### Which biaxial strain in the (0001) plane gives GeS (R3m) the minimum optical phonon frequency we want?

The task is to find the biaxial strain in the (0001) plane at which GeS (R3m) has a minimum optical phonon frequency of 131 cm⁻¹, within 2 cm⁻¹. I use rev-vdW-DF2 in VASP 6.6.1 for the calculations. Keep in mind that the calculations cover just -3, -2, -1 and 0 %. Values in between were not computed.

Starting at 0 %, I obtain 113 cm⁻¹.
My first run already used a setting at one end of the range, and its value came out too low. That leaves only settings on one side, so I try -1 % next. It gives 131 cm⁻¹.
That is within the tolerance, which ends the search.